**The biaxial strain in the (0001) plane needed for a set mean nearest-neighbour distance of TaN (WC type)**

Runs with MACE-MPA-0 in MACE 0.3.16 are to find the biaxial strain in the (0001) plane at which the mean nearest-neighbour distance of TaN (WC type) is 2.247 Å, within 0.002 Å. The settings are limited to -2.4, -1.2, 0, +1.2 and +2.4 %.

At 0 % the result is 2.226 Å.

The value is too low. Since stretching a crystal usually moves its atoms apart, the next setting is +2.4 %, which gives 2.247 Å.

This is within tolerance, and the search ends after two runs.